Adjusting biaxial strain in the (0001) plane to reach a target density in Ru4Ge3Sn (R3)

The aim is to find the biaxial strain in the (0001) plane at which the density of Ru4Ge3Sn (R3) reaches 9.67 g/cm³, within 0.02 g/cm³, using PBE calculations in VASP. At present, the calculations can be carried out at 0, +0.8, +1.6 and +2.4 % only.

A first run at 0 % comes out at 9.97 g/cm³. Our value at this stage is too high, and stretching a crystal usually lowers its density. The next setting is therefore +0.8 %, with a result of 9.87 g/cm³. Next, +2.4 % is chosen as the setting nearest to +2.40 %, where a straight line through the last two runs meets the target. It gives 9.67 g/cm³. The search is complete after three runs, since the value meets the tolerance.